### Locating a chosen density of states near the Fermi level among crystals of space group Pmmm

Among 9 crystals of space group Pmmm, we look for one whose density of states near the Fermi level comes to 0.493 states/eV per atom, allowing 0.020 states/eV per atom. The density of states near the Fermi level is obtained with PBEsol in FLEUR, candidate by candidate. Geometries were taken from an earlier relaxation with PBE. As a guide, the known mean atomic mass of each candidate is collected in the table that follows.

```
candidate   mean atomic mass (u)
CdGeB4                     38.05
FeCoNiPt                   92.14
Mn2ZnAl4Ni                 42.73
Zr2HfNbSi4                 70.77
Hf2RuWN4                   87.24
TiAlCoPt                   82.22
Fe2Co3Pt3                 109.22
MnCuPd2                    82.83
Co2NiPt                    92.91
```

Among crystals of space group Pmmm, a higher mean atomic mass has mostly gone together with a higher density of states near the Fermi level in earlier results, and the search makes use of this. We begin with Co2NiPt, which gives 1.149 states/eV per atom. Being too high, the value points to a lower mean atomic mass. Accordingly, CdGeB4 (38.05 u) is calculated next, giving 0.254 states/eV per atom. Below the target as it is, this result calls for a crystal with a higher mean atomic mass. The choice falls on Zr2HfNbSi4, with 70.77 u, which gives 0.503 states/eV per atom. Since this falls within the tolerance, the search is complete and this crystal is the answer.